This workflow searches 10 crystals of space group P3m1 for a maximum zone-centre phonon frequency without LO shift of 362.5 cm⁻¹, accepting results within 20.0 cm⁻¹. Each candidate is calculated in turn with PET-OMAD-S in UPET. Each candidate's volume per atom has already been calculated. The values are summarised in the table below.

| candidate | volume per atom (Å³) |
|---|---|
| Si5Sn3 | 24.788 |
| AgHgI2 | 38.392 |
| HfNbWC3 | 11.101 |
| Ca2SbCl | 32.798 |
| Ge2SnPb3C2 | 22.671 |
| Cd3SnTeSe3 | 31.226 |
| AlIn5As3P3 | 25.897 |
| Mg2Zn3Hg3S8 | 22.246 |
| Ga6SbAs2P3 | 22.233 |
| Ga3In2AsN6 | 13.242 |

Earlier results for crystals of space group P3m1 show that those with a larger volume per atom mostly have a lower maximum zone-centre phonon frequency without LO shift, and this guides the choice of the next candidate.

First, Ca2SbCl is calculated, giving 237.8 cm⁻¹.

The result lies below the target. We therefore move to a smaller volume per atom and try AlIn5As3P3 (25.897 Å³), which gives 353.4 cm⁻¹.

With this result inside the tolerance, the crystal sought has been found.